Solving for the biaxial strain in the (100) plane at which ScTaO4 (P2_1) reaches a target density

The biaxial strain in the (100) plane is varied for ScTaO4 (P2_1). The aim is a density of 7.0 g/cm³, with a tolerance of 0.1 g/cm³. GPAW computes each run with PBEsol. Only the following settings can be computed: 0, +1.5, +3 and +4.5 %.

A run at 0 % comes first. It returns 7.4 g/cm³.

The value so far is too high. We know that stretching a crystal usually lowers its density. The next setting is therefore +3 %. It gives 7.2 g/cm³.

The value moved toward the target but fell short of it. We go further, to +4.5 %. The result is 7.0 g/cm³.

This matches the target of 7.0 g/cm³ within the tolerance. The search ends after three runs.